Finding a suitable elastic constant C12 among crystals of two elements

The task was to find which of 10 crystals of two elements had an elastic constant C12 of 130.3 GPa, within 4.0 GPa. The elastic constant C12 was calculated with rev-vdW-DF2 in CP2K 2026.2 for one candidate at a time.

Before the search, the volume per atom of each candidate was collected from earlier calculations:

```
candidate           volume per atom (Å³)
GeSn (wurtzite)                    30.22
Pd3Pb (Cu3Au type)                 17.41
WAs2 (I4/mcm)                      17.17
AlSb (zinc blende)                 30.21
LuAl3 (Cu3Au type)                 18.16
MoB2 (P6/mmm)                       8.83
NbS2 (CdI2 type)                   19.24
SrO (rock salt)                    17.53
InIr3 (Cu3Au type)                 15.68
GeO2 (rutile)                       9.79
```

For crystals of two elements, earlier results had shown that a larger volume per atom mostly went with a lower elastic constant C12. The next candidate was chosen with this in mind.

1. First, NbS2 was calculated, giving an elastic constant C12 of 33.5 GPa.
2. This was too low, so a crystal with a smaller volume per atom was chosen next: GeO2, whose volume per atom was 9.79 Å³. It gave 133.0 GPa.

This identified the crystal that had been sought, so no more candidates were checked.